I ask which of 14 crystals that contain zinc has a band gap of 3.52 eV, within 0.09 eV, and calculate the band gap one candidate at a time with r2SCAN in VASP. Earlier calculations give the formation energy for each candidate, as summarised below.

| candidate | structure | formation energy (eV/atom) |
|---|---|---|
| Lu2Zn17 | R-3m | -0.24 |
| Na4ZnAsP | R3m | -0.53 |
| Zn3CdO4 | P-4m2 | -1.52 |
| Zn5TeSe3S | Imm2 | -0.79 |
| Zn3Cd3Te4SeS | Pm | -0.61 |
| ZnAgN | half-Heusler | 0.72 |
| ZnBePb2As4 | Ama2 | -0.10 |
| ZnCS3 | R-3c | -0.08 |
| ZnCdHgSe3 | P3m1 | -0.58 |
| ZnCdHgSe3 | Cm | -0.60 |
| MgZnGa4O8 | F-43m | -2.23 |
| Zn6Te5S | P31m | -0.61 |
| MgZn3O4 | R-3m | -1.93 |
| Ca2ZnH6 | I4/mmm | -0.41 |

For crystals that contain zinc, earlier results indicate that the band gap is mostly smaller where the formation energy is higher. This guides my choice.

A first calculation for ZnCS3 yields 0.77 eV.

Since the value is too low, the next candidate should have a lower formation energy. I take MgZnGa4O8 (-2.23 eV/atom), which yields 3.54 eV.

This crystal is the one sought, as its value is close enough to 3.52 eV to meet the tolerance.